I searched for the biaxial strain in the (111) plane that gives SrVO3 (cubic perovskite) a density of 5.52 g/cm³, accepting a deviation of 0.01 g/cm³. All runs used PBEsol with Quantum ESPRESSO. Please keep in mind that only -0.5, 0, +0.5 and +1 % can be computed. Intermediate settings are not accessible.

At -0.5 %, the calculation gives 5.63 g/cm³. Because stretching a crystal usually lowers its density, and the current value is too high, the appropriate next step is +0.5 %. The run there gives 5.56 g/cm³. A straight line through the last two runs reaches the target at about +1.07 %. The nearest available setting is +1 %, which gave 5.52 g/cm³. This meets the target within the tolerance. The search is complete after three runs.